**Matching a target volume per atom within crystals of four elements**

Which of these 14 crystals of four elements reaches a volume per atom of 23.2 Å³ (within 0.7 Å³)? We check one candidate after another with r2SCAN calculations in the unnamed code. We already have the mean atomic mass for each candidate, so we list it here:

\begin{tabular}{lrr}
\hline
candidate & structure & mean atomic mass (u) \\
\hline
HgSnPb2Te4 & P2/m & 155.51 \\
SrMnOsO4 & I4mm & 56.68 \\
SrCoGe2O6 & C2/c & 38.78 \\
CaCuAuSn2 & P2/c & 107.60 \\
Sr3Ca3Nb2O8 & Fmmm & 43.56 \\
NiPtSiGe & Pmc2\_1 & 88.62 \\
WMoSiGe & Pmm2 & 95.13 \\
CdCu2SnTe4 & I-42m & 108.58 \\
TaVMoC2 & R3m & 70.37 \\
Al2Ga2InN5 & Imm2 & 37.83 \\
Ti2TaPd3Ge3 & Amm2 & 90.43 \\
Be2GeSnAs4 & I-4 & 63.63 \\
Ba2Sr2CaO5 & Cm & 57.00 \\
TaCu3Se3S & R3m & 80.07 \\
\hline
\end{tabular}

Among crystals of four elements, a higher mean atomic mass has mostly gone together with a larger volume per atom in earlier results, which helps guide the choice here.

1. Our first calculation is for NiPtSiGe. The result is 14.1 Å³.
2. That is too low, so we pick a crystal with a higher mean atomic mass next: HgSnPb2Te4, whose mean atomic mass is 155.51 u. It gives 32.5 Å³.
3. A straight line through the last two results puts the target at a mean atomic mass of about 121.70 u. Of the candidates left, CdCu2SnTe4 comes nearest (108.58 u), and it gives 30.2 Å³.
4. To bring the value down, we choose a crystal with a lower mean atomic mass, namely Ti2TaPd3Ge3 (90.43 u). The result is 15.6 Å³.
5. A linear estimate based on the last two results lands at a mean atomic mass of about 99.88 u. The nearest remaining candidate, WMoSiGe (95.13 u), gives 15.3 Å³.
6. The result for WMoSiGe went the wrong way, so the mean atomic mass alone does not decide it. We continue with the search. To bring the value up, we choose a crystal with a higher mean atomic mass, namely CaCuAuSn2 (107.60 u). The result is 22.8 Å³.

This crystal meets the target of 23.2 Å³ within the tolerance, and the search ends.